### How strain along [010] under uniaxial stress controls the volume per atom of TiNb3O8 (Cmmm)

We look for the strain along [010] under uniaxial stress that gives TiNb3O8 (Cmmm) a volume per atom of 11.36 Å³, to within 0.01 Å³. Each run is an r2SCAN calculation in the unnamed code. The choice of settings is fixed. Calculations can be done at -4.5, -3, -1.5 and 0 %, and at no other values.

The search begins at 0 %, with a result of 11.46 Å³. Our value is too high. Because stretching a crystal usually gives it more volume, the search moves toward -1.5 %. That run gives 11.35 Å³. Close enough. The target of 11.36 Å³ is reached, and the search ends after two runs. For exactly 11.36 Å³, interpolation between runs gives about -1.36 %.